Which of 13 crystals that contain scandium has a band gap of 1.37 eV, within 0.07 eV? I calculated the band gap with PBE in VASP 6.6.1, one candidate at a time.

Values of the mean nearest-neighbour distance from earlier calculations are available for all candidates. They are listed here.

| candidate | structure | mean nearest-neighbour distance (Å) |
|---|---|---|
| Sc2PBr2Cl | Pmmm | 2.621 |
| Y2ScAlN4 | Cm | 2.155 |
| MgSc4ZnN4F4 | F-43m | 2.058 |
| ScTaN2F2 | P-4m2 | 2.027 |
| La3Sc2InN6 | P3m1 | 2.410 |
| Sc2S3 | C2/m | 2.564 |
| Sc2GaInSe6 | R3 | 2.662 |
| YScAlInN4 | Pm | 2.109 |
| YSc2AlIn2N6 | C2 | 2.186 |
| Lu2Mg9Sc | P-3m1 | 3.212 |
| ScAgTeS | P1 | 2.572 |
| Sc2InN3 | I4/mmm | 2.238 |
| Ba2ScBiO6 | P4/mmm | 2.272 |

For crystals that contain scandium, earlier results indicate that a larger mean nearest-neighbour distance mostly goes with a smaller value of band gap, and I chose the candidates with this in mind.

I started with Y2ScAlN4, which gives 0.63 eV. Since the result is too low, the next candidate has a smaller mean nearest-neighbour distance. I chose MgSc4ZnN4F4 (2.058 Å), which gives 1.85 eV. A straight line through the last two results puts the target at a mean nearest-neighbour distance of about 2.096 Å. Of the remaining candidates, YScAlInN4 comes closest (2.109 Å), and it gives 1.38 eV. This is the crystal sought, with a value that matches 1.37 eV within the tolerance.